The question is what pressure brings the lattice parameter a of MgTiO3 (P4mm) to 3.6125 Å, give or take 0.0030 Å. It is settled by LDA calculations in SIESTA 5.4.2. Runs are possible only at 0, 5, 10 and 15 GPa.

The first run, at 0 GPa, gives 3.6661 Å.

The value so far is too high. Since pressure usually shortens the lattice parameters, the next setting is 10 GPa, on the side this points to. It gives 3.6364 Å.

The last two runs, joined by a straight line, point to about 18.0 GPa. The run is made at 15 GPa, the nearest setting, and gives 3.6126 Å.

This lies close enough to the target of 3.6125 Å, and the search stops after three runs.